### Finding the biaxial strain in the (0001) plane for a set volume per atom in ZnCo3Si5 (P3m1)

The search varies the biaxial strain in the (0001) plane until the volume per atom of ZnCo3Si5 (P3m1) matches 14.314 Å³ within 0.030 Å³, using GFN1-xTB in tblite 0.8.0. Only the settings 0, +1.2, +2.4 and +3.6 % are available for this search.

The search begins at 0 %, which yields 13.991 Å³. So far the result is too low, and stretching a crystal usually gives it more volume. The next run therefore uses +2.4 % and yields 14.334 Å³. This result is close enough to 14.314 Å³, and the search ends after two runs.